### A wanted band gap among crystals with the zinc-blende structure

Goal: a band gap of 3.360 eV, with a tolerance of 0.100 eV. Candidates: 10 crystals with the zinc-blende structure. Method: PBE+D3 in Quantum ESPRESSO, one crystal per run.

Candidates and their volume per atom, from earlier calculations:

```
candidate  volume per atom (Å³)
BN                         5.90
GaN                       11.57
InP                       25.98
AlN                       10.54
ZnO                       12.19
AlP                       20.54
InN                       15.74
GaP                       20.49
CdS                       25.07
InSb                      35.63
```

Among crystals with the zinc-blende structure, those with a larger volume per atom mostly have a smaller band gap, according to earlier results. The choice follows that.

First up: CdS. Result: 1.092 eV. To bring the value up, the next candidate has a smaller volume per atom: GaN (11.57 Å³). It returns 1.670 eV. The last result is below the target, so the search moves to a smaller volume per atom. BN, with 5.90 Å³, gives 4.476 eV. Joining the last two results by a straight line points to a volume per atom of roughly 8.16 Å³. AlN lies nearest with 10.54 Å³ and yields 3.306 eV. This is the crystal that was looked for.